Finding the pressure that gives ZnO (zinc blende) a chosen elastic constant C44

Runs with PBEsol in Quantum ESPRESSO are used to find the pressure that brings the elastic constant C44 of ZnO (zinc blende) to 61.1 GPa, within 0.6 GPa. The choice is limited to 0, 3, 6, 9 and 12 GPa, since runs are possible only there.

The search starts at 0 GPa, which gives 62.9 GPa. At the first setting, which lies at one end of those available, the value is too high. It follows that the next candidate is 6 GPa. This run gives 56.6 GPa.

By a straight line through the last two points the target lies at about 1.7 GPa. The run at 3 GPa, nearest to it, gives 59.9 GPa. Between 0 GPa and 3 GPa no further setting exists, although the target of 61.1 GPa falls between their results. Neither is close enough. 3 GPa comes closest, at 59.9 GPa, and a straight line through both results reaches the target at roughly 1.8 GPa.

All runs described above are collected here in order.

| pressure (GPa) | C44 (GPa) |
|---|---|
| 0 | 62.9 |
| 6 | 56.6 |
| 3 | 59.9 |